Finding the pressure that gives Sn2Bi2O7 (Fd-3m) the wanted mean nearest-neighbour distance

So, for Sn2Bi2O7 (Fd-3m), we're looking for the pressure where the mean nearest-neighbour distance comes out at 2.145 Å, within 0.001 Å. Each run is a SevenNet-0 calculation in SevenNet 0.13.0. Here the choice is fixed in advance: a run is possible at 0, 1.5, 3 and 4.5 GPa and at no other setting.

First we try 4.5 GPa, which gives 2.140 Å. Here is the reasoning. The value is too low, and pressure usually brings the atoms closer together. Following that, we pick 1.5 GPa and get 2.151 Å. A straight line through the last two runs hits the target at about 3.1 GPa. The nearest available setting is 3 GPa, and there we get 2.145 Å. Here the result is inside the tolerance, and the search is done after three runs.

All the runs just described are collected below, in the order they were carried out.

| pressure (GPa) | mean nearest-neighbour distance (Å) |
|---|---|
| 4.5 | 2.140 |
| 1.5 | 2.151 |
| 3 | 2.145 |